Runs with r2SCAN in the unnamed code are used to find the biaxial strain in the (100) plane at which ThCN (C2/m) reaches an in-plane stress of 1.2 GPa. A deviation of up to 0.2 GPa is accepted. We can run at -2, -1, +1 and +2 %. No other settings are possible.

The search begins with a run at +2 %, which gives 2.3 GPa. The current value is too high. The next setting follows from physics, because more stretching needs more tensile stress. We choose +1 %. It yields 1.1 GPa. This falls within the tolerance of the target value, 1.2 GPa. The search ends after two runs. Interpolated, the point where the value equals 1.2 GPa lies near +1.08 %.